Here we search for the strain along [001] under uniaxial stress that gives GaInN2 (P-4m2) a volume per atom of 13.380 Å³, to within 0.008 Å³. The calculations are done with PBEsol, using Quantum ESPRESSO. Before we look for an answer, keep in mind that calculations can only be run at a fixed set of settings, namely 0, +1.5, +3 and +4.5 %.

To start, we run the calculation at 0 %. It gives 13.336 Å³. Let us use what we know from physics. The current value is too low, and stretching a crystal usually gives it more volume. That points us toward +3 %, and the calculation gives 13.435 Å³. A linear estimate from the last two runs puts the target at about +1.3 %. The nearest setting we can use is +1.5 %, which gives 13.384 Å³. We have reached 13.380 Å³ within the tolerance, and the search ends here.